The biaxial strain in the (100) plane at which the mean nearest-neighbour distance of Al3Ga3Sb4As2 (Cm) reaches 2.5036 Å, within 0.0010 Å, is sought here by calculations with r2SCAN in VASP 6.6.1. The settings considered here are restricted to -2.4, -1.6, -0.8 and 0 %.

An initial run is made at 0 % and results in 2.5312 Å. It is known that stretching a crystal usually moves its atoms apart. With the current value too high, the calculation was therefore repeated at -0.8 %, which yielded 2.5223 Å. A linear estimate from the last two runs places the target near -2.48 %. The closest setting available is -2.4 %, and it yields 2.5034 Å. With this value, the target of 2.5036 Å is met within the tolerance, so the search was ended after three runs.

All runs described above are listed in the table below in the order in which they were performed.

| strain (%) | mean nearest-neighbour distance (Å) |
|---|---|
| 0 | 2.5312 |
| -0.8 | 2.5223 |
| -2.4 | 2.5034 |